### Which biaxial strain in the (0001) plane gives Ga5As2P3 (R3m) the density I want

Goal: a density of 4.792 g/cm³ for Ga5As2P3 (R3m), within 0.008 g/cm³, by adjusting the biaxial strain in the (0001) plane. Calculations: PET-MAD-S 1.6, UPET 0.3.1. I have -2.25, -1.5, -0.75 and 0 % to choose from when setting up runs, and nothing in between.

I started at 0 %, which gives 4.629 g/cm³. The result so far is too low. Since stretching a crystal usually lowers its density, I moved to -0.75 %, which gives 4.684 g/cm³. The linear estimate from the last two points is about -2.22 %. I ran the closest available setting, -2.25 %, and got 4.796 g/cm³. That is within the tolerance, so the search ends here.

Below is the full list of runs, in the same order as I carried them out.

\begin{tabular}{lr}
\hline
strain (\%) & density (g/cm³) \\
\hline
0 & 4.629 \\
-0.75 & 4.684 \\
-2.25 & 4.796 \\
\hline
\end{tabular}